The target is a minimum direct gap of 1.247 eV for AlInCu2O4 (C2/m), within 0.004 eV. The setting to vary is strain along [100] under uniaxial stress. Each run uses LDA in FLEUR. The geometries were not relaxed in this step. They had been relaxed with PBEsol before. The settings at which a calculation may be performed are restricted to -1, -0.5, 0, +0.5 and +1 %.

The search begins at 0 %. There the value is 1.217 eV. The value is below the target. The direction is not yet known. A second run at -1 % gives 1.260 eV.

A linear estimate puts the target near -0.70 %. The nearest setting available is -0.5 %. There the result is 1.246 eV. This is within the tolerance. The search ends here.